## Search over pressure for a target lattice parameter c in Al2CoCu (P4/mmm)

At which pressure does the lattice parameter c of Al2CoCu (P4/mmm) come to 5.874 Å, within 0.007 Å? The question was answered with PBEsol calculations carried out in GPAW. Runs are available at 0, 2.5, 5, 7.5 and 10 GPa and at no other settings, which means the setting in question can only be one of these.

The first run, at 0 GPa, gives 5.992 Å. It is known that pressure usually shortens the lattice parameters. With the current value too high, this pointed the search toward 5 GPa, and the run there gave 5.911 Å. From a straight line through the last two runs, the target should be reached at about 7.3 GPa. The next run is therefore made at 7.5 GPa, the nearest setting available, and gives 5.876 Å. The result is within the tolerance of the target, which concludes the search.